Finding the pressure at which MgO (rock salt) reaches a target band gap

At which pressure does the band gap of MgO (rock salt) reach 5.020 eV, within 0.020 eV? This question is answered by calculations with PBE in FLEUR MaX-R8.1. The calculations use structures that had previously been relaxed with r2SCAN. The setup permits calculations at 0, 3, 6 and 9 GPa, and no other values can be chosen.

We begin at 0 GPa and obtain 4.851 eV. An extreme setting was tried first. Its result falls short of the target, which leaves settings on one side only. Next: 6 GPa, with 5.180 eV.

A straight line through the last two runs reaches the target at about 3.1 GPa. The nearest available setting is 3 GPa, which gives 5.016 eV. This agrees with the target of 5.020 eV within the tolerance, which concludes the search after three runs.